**Finding the biaxial strain in the (0001) plane that gives Mo2Se3S (P3m1) the density we want**

The question here is at which biaxial strain in the (0001) plane the density of Mo2Se3S (P3m1) reaches 6.50 g/cm³, within 0.03 g/cm³. We'll answer it with rev-vdW-DF2 calculations in VASP 6.6.1. Keep in mind that the choices are -3, -1.5, 0, +1.5 and +3 %. We can't do a run at any other setting.

First try: +3 %, which gives 6.16 g/cm³. We know that stretching a crystal usually lowers its density. With the current value too low, the sensible next step is 0 %, and that gives 6.44 g/cm³.

Right direction, not enough. Next we try −1.5 %, further along, and get 6.60 g/cm³. No available setting hits the target. The results for −1.5 % and 0 %, which are next to each other, lie on either side of 6.50 g/cm³, but both fall outside the tolerance. The closest is 0 %, with 6.44 g/cm³. Linear interpolation between them gives about −0.6 %.